Our target is a band gap of 6.8 eV, within 0.2 eV, among 13 crystals with the zinc-blende structure. Candidates are calculated one at a time with PBE in FLEUR. Structural relaxation was carried out separately, with PBEsol, ahead of these calculations.

For guidance we list the known mean atomic mass of each candidate:

| candidate | mean atomic mass (u) |
|---|---|
| TiC | 30 |
| CdSe | 96 |
| TaC | 96 |
| SiSn | 73 |
| RbBr | 83 |
| HfC | 95 |
| HfN | 96 |
| MnAs | 65 |
| GeC | 42 |
| TiGe | 60 |
| BeO | 13 |
| ZnO | 41 |
| LuSe | 127 |

Among crystals with the zinc-blende structure, a higher mean atomic mass has mostly gone together with a smaller band gap in earlier results. This trend guides which candidate we try next.

The search starts with CdSe, which gives 0.6 eV.

The value lies below the target, so we move to BeO, whose lower mean atomic mass of 13 u should help. It gives 6.9 eV.

The result falls within the tolerance, so this is the crystal the search was after.